# SiC (P3m1): the biaxial strain in the (11-20) plane needed for a wanted strain normal to the plane

The aim is to find the biaxial strain in the (11-20) plane at which SiC (P3m1) has a strain normal to the plane of -0.60 %, to within 0.07 %. I use PBEsol in VASP 6.6.1. Available settings: -2, -1, +1 and +2 %. Calculations at other settings are not possible.

The first run, at +1 %, gives -0.32 %. The value so far is too high. Since a crystal that is stretched in a plane usually gets thinner across it, I moved to +2 %, which gives -0.60 %. This result lies within the tolerance of the target, and I stop after two runs.